### Minimum direct gap of BaMg2Bi2 (P-3m1) as a function of strain along [0001] under uniaxial stress

At what strain along [0001] under uniaxial stress does the minimum direct gap of BaMg2Bi2 (P-3m1) reach 0.630 eV, within 0.006 eV? Calculations with LDA in VASP 6.6.1 answer this. The choice of settings is fixed. Calculations can be done at -1.2, 0, +1.2 and +2.4 %, and at no other values.

The first run, at +2.4 %, gives 0.493 eV.

The first run used the setting at one end of the range. Its result was too low. Only settings on one side remain, so 0 % comes next. It gives 0.618 eV.

Right direction, too short a step. We go on to -1.2 % and get 0.632 eV.

The search ends at -1.2 %. Its value of 0.632 eV lies within the tolerance. Total: three runs.

An interpolation between runs suggests exactly 0.630 eV at roughly -1.03 %.